We're searching for the pressure that gives BaNaAgSnSe4 (C2) a lattice parameter a of 10.0837 Å, plus or minus 0.0200 Å, by running PET-OMat-S in UPET at several settings. We can only run the calculation at a fixed set of settings, namely 0, 1, 2 and 4 GPa.

Our first setting is 0 GPa, and it gives 10.5645 Å.

The current value is too high. It is known that pressure usually shortens the lattice parameters. Following that, the next setting is 2 GPa, with a result of 10.3711 Å.

If we draw a straight line through the last two runs, it reaches the target at about 5.0 GPa. The nearest setting we can use is 4 GPa, and that gives 10.0867 Å.

So the result falls within the tolerance, and the search is finished after three runs.